Among 11 crystals that contain zirconium, we look for one whose formation energy equals -2.91 eV/atom within 0.10 eV/atom. VASP calculates the formation energy at the PBEsol level for one candidate at a time.

For each candidate, the mean nearest-neighbour distance is known from earlier calculations and appears in the following table.

```
candidate     structure  mean nearest-neighbour distance (Å)
ZrSi2Ge2C          Imm2                                2.179
ZrHfZn             I4mm                                2.872
ZrTi3N2            Amm2                                2.095
Zr3Si2O10          C2/m                                1.819
Cs2Zr2Au2PN3       Fmm2                                2.253
ZrTa3Si4             Pm                                2.515
BaCaZr2O6          Pmm2                                2.161
Sr2ZrGeO6          Amm2                                2.055
ZrWGe2O8           Cmm2                                1.943
Zr3HfSn4S16        P2/m                                2.546
ZrV2             I4/mmm                                2.632
```

Among crystals that contain zirconium, those with a larger mean nearest-neighbour distance mostly have a higher formation energy, according to earlier results. We use this to choose the next candidate.

The search begins with Zr3HfSn4S16. Its formation energy comes out at -0.94 eV/atom. Above target. Next comes Sr2ZrGeO6, with a smaller mean nearest-neighbour distance (2.055 Å), and the result is -2.86 eV/atom. The result lies within the tolerance, so this is the crystal we look for, found after two runs.